The question was which of 11 crystals of space group I-4m2 that contain nitrogen has an elastic constant C13 of 155.0 GPa, within 2.0 GPa. We calculated the elastic constant C13 for one candidate at a time with r2SCAN in the unnamed plane-wave code. From earlier calculations we had the following values of mean nearest-neighbour distance for the candidates.

```
candidate  mean nearest-neighbour distance (Å)
ZrHf2TaN4                               2.2390
ZrHf2TiN4                               2.2296
Y2ScInN4                                2.3212
Zr2HfTiN4                               2.2186
HfTi2TaN4                               2.1582
Zr2HfNbN4                               2.2487
Ta2Mo2CN                                2.1093
AlGa2N3                                 1.9192
Zr2Mo2CN                                2.0873
ZrHfTi2N4                               2.1806
ZrHf2NbN4                               2.2297
```

We used a trend from earlier results for crystals of space group I-4m2 that contain nitrogen: those with a larger mean nearest-neighbour distance mostly have a lower elastic constant C13.

The search began with ZrHfTi2N4. Its elastic constant C13 was 125.6 GPa. The value was below the target. We moved to a smaller mean nearest-neighbour distance and took Zr2Mo2CN (2.0873 Å), which gave 135.6 GPa. Too low. The next candidate, AlGa2N3, had a smaller mean nearest-neighbour distance of 1.9192 Å and came out at 156.1 GPa. The result was within the tolerance, and the search ended with this crystal.